## Which biaxial strain in its plane brings W2Se3S (single layer) to the desired band gap

Using PBEsol in VASP, I searched for the biaxial strain in its plane at which the band gap of W2Se3S (single layer) equals 1.65 eV, within a tolerance of 0.01 eV. As it stands, we can compute results at 0, +0.5, +1 and +2 % and at no other settings.

The calculation at 0 %, the first of the series, gave 1.69 eV.

With the extreme setting of the first run giving too high a result, every remaining candidate lay on a single side of it. Of these, +0.5 % was tried next, and the calculation returned 1.65 eV. With this result the target is met within the tolerance, after two runs.